This experiment determines, with LDA in CP2K, the thickness of a hydrogen-capped film with (110) faces at which Sn (diamond) has an electron affinity within 0.030 eV of 3.313 eV. No setting other than 4.6, 6.9, 9.2 and 11.5 Å can be used in the runs.

An initial run at 11.5 Å returns 3.852 eV. The first run used an end setting of the range and its result was too high, so only settings on one side remain. The next is 6.9 Å, which gives 3.595 eV. The step went in the right direction but not far enough, so the next run is at 4.6 Å, further on. It gives 3.294 eV. The result agrees with the target of 3.313 eV to within the tolerance, so the search is complete after three runs.